Which of the crystals that contain barium has the desired band gap?

Here, 14 crystals that contain barium are candidates for a band gap of 2.943 eV, with a tolerance of 0.100 eV. Their band gaps are calculated singly with AM05, run in SIESTA, until one fits. Relaxation of the crystal structures preceded these calculations and was carried out with PBEsol.

For each candidate, the mean atomic mass is available in advance, as shown here.

| candidate | mean atomic mass (u) |
|---|---|
| BaCa2F6 (P-3m1) | 36.8 |
| BaCuO3 (P6_3/mmc) | 49.8 |
| Ba2HfNbO6 (P4/mmm) | 64.2 |
| BaAlGaH2O3 (P-62c) | 35.5 |
| Ba2ZrRuO6 (P4/mmm) | 56.3 |
| Ba2ZrSnO6 (P4/mmm) | 58.1 |
| Ba10P5Br4Cl (R-3m) | 94.2 |
| Ba3ZrTi2O9 (P4mm) | 49.5 |
| BaSrHfTiO6 (P4/mmm) | 54.7 |
| BaSrHfTiO6 (P4mm) | 54.7 |
| Ba6In2NF (Fm-3m) | 108.7 |
| Ba2Zr2Ti3O12 (R-3) | 41.7 |
| Ba3ZrTi2O9 (P-3m1) | 49.5 |
| BaSr3Sn4O12 (Pmm2) | 53.4 |

Earlier results for crystals that contain barium show that those with a higher mean atomic mass mostly have a smaller band gap, and this guides the choice among the candidates.

For Ba10P5Br4Cl, the first crystal examined, the result is 1.429 eV. Too low, then. Moving to a lower mean atomic mass leads to Ba2ZrSnO6 (58.1 u), for which the calculation returns 2.059 eV. The last result lies below the target, which points to a crystal with a lower mean atomic mass. Ba3ZrTi2O9 (P4mm), at 49.5 u, produces 1.787 eV. Here the rule of thumb fails: Ba3ZrTi2O9 (P4mm) moves the result away from the target, showing that the mean atomic mass does not tell the whole story. The search carries on. With the value below the target, BaCa2F6 is chosen for its lower mean atomic mass of 36.8 u. Its result is 6.843 eV. Since the value is too high, the next candidate should have a higher mean atomic mass. Ba2Zr2Ti3O12, with 41.7 u, gives 2.959 eV. With this value close to 2.943 eV, the search has found its crystal after five runs.